We searched 14 films with (100) faces that contain tin for one with an ionisation energy of 4.9 eV, to within 0.1 eV. Candidates were calculated one after the other with r2SCAN in VASP.

The following table lists the band gap of each candidate, taken from earlier calculations.

| candidate | crystal structure | film | band gap (eV) |
|---|---|---|---|
| Si3GeSn2(100) | Imm2 | 8.2 Å, H-capped | 0.8 |
| Sr2TiSnO6(100) | I4/m | 11.2 Å | 3.2 |
| Cu2SnTe3(100) | Imm2 | 4.3 Å | 0.5 |
| Cd2Sn3O8(100) | C2/m | 10.6 Å | 2.2 |
| BeCdSn2P4(100) | I-4 | 14.2 Å | 0.2 |
| Ba2SnPbO6(100) | I4/m | 8.9 Å | 0.8 |
| SnPb2Te2Se(100) | Imm2 | 4.4 Å | 1.1 |
| SnO2(100) | Pbcn | 7.1 Å | 1.8 |
| HfSnO4(100) | Cmmm | 6.7 Å | 2.3 |
| BeAg2SnSe4(100) | I-4 | 5.9 Å | 0.2 |
| SiSn(100) | Imm2 | 8.4 Å, H-capped | 1.3 |
| GeSn(100) | Pmna | 6.4 Å, H-capped | 1.1 |
| Sn3TeSe2(100) | Immm | 4.4 Å | 0.9 |
| Si3Sn(100) | P2/m | 5.7 Å, H-capped | 1.5 |

For films with (100) faces that contain tin, earlier results indicate that the ionisation energy is mostly higher where the band gap is larger. The choice of candidates follows this trend.

A first calculation for Cu2SnTe3(100) gives 4.7 eV. This is too low, so the next candidate should have a larger band gap. We chose Si3GeSn2(100), with a band gap of 0.8 eV, which gives 4.5 eV. The rule of thumb fails for Si3GeSn2(100), whose result lies further from the target. The band gap alone does not determine the outcome, so we proceed with further candidates. Since the result is too low, we moved to a larger band gap and calculated GeSn(100) (1.1 eV), obtaining 4.7 eV. The linear estimate based on the last two results is a band gap of about 1.4 eV. We therefore calculated SiSn(100), whose band gap of 1.3 eV is the closest among those left, and obtained 4.7 eV. The result falls short of the target, which points to a crystal with a larger band gap. For Si3Sn(100), with 1.5 eV, the value is 5.0 eV. This crystal therefore meets the requirement, and no further candidates need to be calculated.